Searching crystals that contain titanium for a chosen formation energy

We look for a crystal among 10 crystals that contain titanium whose formation energy is −0.4913 eV/atom, within 0.0400 eV/atom. The formation energy is calculated with rev-vdW-DF2, using Quantum ESPRESSO, for one candidate after the other. From earlier calculations, the candidates have the following values of mean nearest-neighbour distance.

| candidate | structure | mean nearest-neighbour distance (Å) |
|---|---|---|
| Ti2TeS3 | P3m1 | 2.4974 |
| TiSeS | P3m1 | 2.4613 |
| Hf4TiSnS12 | P-1 | 2.5129 |
| TiWTe4 | P-6m2 | 2.7633 |
| TiPbTe3 | R3m | 2.8762 |
| TiTe2 | CdI2 type | 2.7693 |
| TiMoTe2S2 | P-6m2 | 2.6093 |
| TiTaTe4 | P-3m1 | 2.7859 |
| ZrTiSeS3 | P3m1 | 2.5170 |
| TiMoTe4 | P-6m2 | 2.7613 |

In earlier results for crystals that contain titanium, the mean nearest-neighbour distance and the formation energy mostly rise together, so a larger mean nearest-neighbour distance points to a higher formation energy. This guides the choice.

For TiTe2, the first candidate, the calculated formation energy is −0.7198 eV/atom.

The value lies below the target. We therefore choose a crystal with a larger mean nearest-neighbour distance, namely TiPbTe3 (2.8762 Å), which gives −0.4706 eV/atom.

This result meets the tolerance, so this crystal is the one we wanted.